This search goes through 12 crystals of four elements to find one with a minimum direct gap of 0.562 eV, within 0.100 eV. Candidates are calculated one by one with HSE06, using the unnamed plane-wave code. The structures used here are not relaxed with the same method. They were relaxed earlier with r2SCAN. The mean atomic mass is known for all candidates and is given below.

\begin{tabular}{lrr}
\hline
candidate & structure & mean atomic mass (u) \\
\hline
AlIn2AsP2 & P3m1 & 65.58 \\
MgAg2SnS4 & I-42m & 60.87 \\
SrTi2PbO6 & P4/mmm & 48.65 \\
Mg2TiGeO6 & C2/m & 26.51 \\
ZrTiPb2O6 & Fm-3m & 64.95 \\
MgCu2SnSe4 & I-42m & 73.25 \\
CdCu2SnSe4 & I-42m & 84.26 \\
Ga3In2As2P3 & R3m & 68.16 \\
Ba2HfTiO6 & P4mm & 59.70 \\
SrCaZr2O6 & Cmmm & 40.61 \\
Al3SbAsP & P3m1 & 51.43 \\
NaGaSnS4 & I-4 & 48.52 \\
\hline
\end{tabular}

To decide which candidate to try, we use what is known about crystals of four elements. Earlier results show that those with a higher mean atomic mass mostly have a smaller minimum direct gap.

First, ZrTiPb2O6 is calculated. The result is a minimum direct gap of 3.559 eV.

Too high. Following the rule of thumb, we pick CdCu2SnSe4, with a higher mean atomic mass of 84.26 u. The result is 0.620 eV.

The result lies within the tolerance around the target, which makes this crystal the answer to the search.